# Finding the strain along [11-20] under uniaxial stress that gives V3Ga3N8 (P-6) a target volume per atom

The aim is to find the strain along [11-20] under uniaxial stress that brings the volume per atom of V3Ga3N8 (P-6) to 12.89 Å³, within 0.01 Å³. Each run is a PBEsol calculation in the unnamed plane-wave code. For reference, the available settings are -1.6, -0.8, 0, +0.8 and +1.6 %, and no others.

The search starts at −1.6 %, with a result of 12.78 Å³.

So far the result is too low, and stretching a crystal usually gives it more volume. The search therefore continues with 0 %, and the value becomes 12.84 Å³.

From the last two runs, a linear estimate gives roughly +1.33 %. The next run is at +1.6 %, the nearest available setting, with a result of 12.89 Å³.

This falls within the tolerance, so the search is complete.